This search looks among 9 crystals of three elements for an effective hole mass of 1.04 mₑ, within 0.04 mₑ, calculating one candidate at a time with r2SCAN in Quantum ESPRESSO 7.5. LDA was used beforehand to relax the crystal structures.

Each candidate's band gap, known from earlier calculations, is given in the following table.

```
candidate,band gap (eV)
BaHI (P4/nmm),3.042
Ca5ZnO6 (P-3m1),4.179
Mg5ZnO6 (P-3m1),4.512
Si2CO6 (C2),7.087
TiSi4C5 (R3m),1.324
LiBS2 (P3m1),1.007
K3ICl2 (P-6m2),4.076
Ag3AuS2 (R32),1.293
YAlO3 (R-3),5.459
```

In earlier results for crystals of three elements, crystals with a larger band gap mostly show a larger effective hole mass, and the candidates are chosen accordingly.

First, Mg5ZnO6 is calculated, giving 1.76 mₑ. Too high. Next comes BaHI, whose band gap is smaller at 3.042 eV, and it gives 0.73 mₑ. The last two results, joined by a straight line, suggest a band gap near 3.484 eV. Next is K3ICl2 (4.076 eV), the closest remaining, with 1.06 mₑ. Here the result falls within the tolerance, identifying this crystal as the one looked for.